The question is: what biaxial strain in the (100) plane brings the mean nearest-neighbour distance of Ga3AsN2 (I-4m2) to 2.0503 Å, to within 0.0020 Å? The calculations use PET-OMAD-S in UPET. Runs can be done at -4.5, -3, -1.5 and 0 %, and at no other setting.

We start at 0 %. The result is 2.0631 Å. The next run uses -1.5 % and gives 2.0490 Å. This choice follows from two facts: the value so far is too high, and stretching a crystal usually moves its atoms apart. This is within the tolerance, so the search ends. An interpolation between the runs places exactly 2.0503 Å at about -1.36 %.